# Which of the crystals that contain chlorine comes closest to a target formation energy?

Problem: among 17 crystals that contain chlorine, find one with a formation energy within 0.07 eV/atom of -1.65 eV/atom. Method: PET-OMat-S, in UPET, calculating one candidate after another. Earlier calculations give the mean nearest-neighbour distance of each candidate, listed in the table below.

```json
[
  {"candidate": "K3Mn2Cl7 (I4/mmm)", "mean nearest-neighbour distance (Å)": 2.7012},
  {"candidate": "TiBrCl (Fddd)", "mean nearest-neighbour distance (Å)": 2.7526},
  {"candidate": "CsZrCl3 (P6_3/mmc)", "mean nearest-neighbour distance (Å)": 2.8710},
  {"candidate": "K2SnPbCl6 (P4/mmm)", "mean nearest-neighbour distance (Å)": 3.0317},
  {"candidate": "LiVNCl (P-6m2)", "mean nearest-neighbour distance (Å)": 2.2262},
  {"candidate": "RbLaCl4 (R-3m)", "mean nearest-neighbour distance (Å)": 2.9456},
  {"candidate": "Rb2Sr2I3Cl3 (Pmmm)", "mean nearest-neighbour distance (Å)": 3.2140},
  {"candidate": "V4HCl (P-1)", "mean nearest-neighbour distance (Å)": 2.2183},
  {"candidate": "Ga2PCl (R-3m)", "mean nearest-neighbour distance (Å)": 2.6562},
  {"candidate": "MnCdAsCl (R3m)", "mean nearest-neighbour distance (Å)": 2.5535},
  {"candidate": "K3BaSe2Cl (P4/mmm)", "mean nearest-neighbour distance (Å)": 3.2328},
  {"candidate": "CsPbCl3 (I4/mcm)", "mean nearest-neighbour distance (Å)": 3.0363},
  {"candidate": "ZnTl2Cl4 (P2_1)", "mean nearest-neighbour distance (Å)": 2.5561},
  {"candidate": "Hg2AsCl (R3m)", "mean nearest-neighbour distance (Å)": 2.6672},
  {"candidate": "CsSnI2Cl (P4/mmm)", "mean nearest-neighbour distance (Å)": 3.2306},
  {"candidate": "Rb2Cd2I3Cl3 (P-4m2)", "mean nearest-neighbour distance (Å)": 3.0070},
  {"candidate": "LiAgCl2 (P3m1)", "mean nearest-neighbour distance (Å)": 2.4414}
]
```

We can be guided by a trend seen before in crystals that contain chlorine: those with a larger mean nearest-neighbour distance mostly have a lower formation energy.

Starting with Rb2Sr2I3Cl3, we find a formation energy of -2.03 eV/atom. The value falls short, which points to a crystal with a smaller mean nearest-neighbour distance. For CsPbCl3 (mean nearest-neighbour distance 3.0363 Å) the calculation yields -1.71 eV/atom. This is the crystal we were looking for, so the search ends after two runs.